# Finding the biaxial strain in the (001) plane that gives TaNbCo6 (P4/mmm) a target density

We determine the biaxial strain in the (001) plane at which TaNbCo6 (P4/mmm) has a density of 10.785 g/cm³. The tolerance is 0.020 g/cm³. Calculations use MACE-MPA-0 as implemented in MACE. Calculations are available only at -1.6, -0.8, 0, +0.8 and +1.6 %.

Our first run uses 0 % and returns 10.695 g/cm³.

The result to date is too low. The next step follows from the fact that stretching a crystal usually lowers its density. Setting -0.8 % gives 10.774 g/cm³. This is within the tolerance, so no further run is needed.